Which biaxial strain in the (100) plane gives NbWMoS6 (Cm) a volume per atom of 17.495 Å³? The tolerance is 0.030 Å³. Runs with PBE+D3(BJ) in GPAW settle this. Only the settings -1, 0, +1 and +2 % are available for runs.

The first run, at +2 %, gives 17.869 Å³.

The value so far is too high. It is known that stretching a crystal usually gives it more volume. The next setting is chosen on the side this points to. That setting is +1 %. It gives 17.689 Å³.

A straight line through the two latest points reaches the target at roughly −0.1 %. The setting 0 % comes closest. The run there gives 17.491 Å³.

The result matches the target of 17.495 Å³ within the tolerance. The search stops after three runs.

The runs are summarized below. The rows follow the sequence of calculations.

| strain (%) | volume per atom (Å³) |
|---|---|
| 2 | 17.869 |
| 1 | 17.689 |
| 0 | 17.491 |